### Searching crystals that contain indium for a target mean nearest-neighbour distance

The task is to find, among 11 crystals that contain indium, a crystal whose mean nearest-neighbour distance is 2.5268 Å within 0.0400 Å. Each candidate is calculated in turn with WC, using SIESTA 5.4.2.

Each candidate comes with its mean atomic mass, which is already known:

| candidate | mean atomic mass (u) |
|---|---|
| Ca3In (Fm-3m) | 58.8 |
| GaIn4AsP4 (R3m) | 72.8 |
| GaIn3As4 (R3m) | 89.2 |
| InAs (wurtzite) | 94.9 |
| ScAl2InO6 (Cm) | 31.0 |
| InAuSn2 (P-3m1) | 137.3 |
| InHO2 (Pmn2_1) | 37.0 |
| GaIn3Sb4 (Pmm2) | 112.7 |
| ScInN2 (R-3m) | 46.9 |
| Ga5InAs3P3 (P3m1) | 65.1 |
| Sc5InN6 (Cm) | 35.3 |

For crystals that contain indium, earlier results link mean atomic mass and mean nearest-neighbour distance: where the mean atomic mass is higher, the mean nearest-neighbour distance is mostly larger. This trend guides the choice. First comes ScInN2, whose mean nearest-neighbour distance is 2.2688 Å. The result is too low. With a higher mean atomic mass of 65.1 u, Ga5InAs3P3 is next and gives 2.4211 Å. A straight line through the last two results puts the target at a mean atomic mass of about 77.7 u. Of the remaining candidates, GaIn4AsP4 comes nearest, at 72.8 u, and gives 2.5150 Å. This is the crystal sought. It was found after three runs.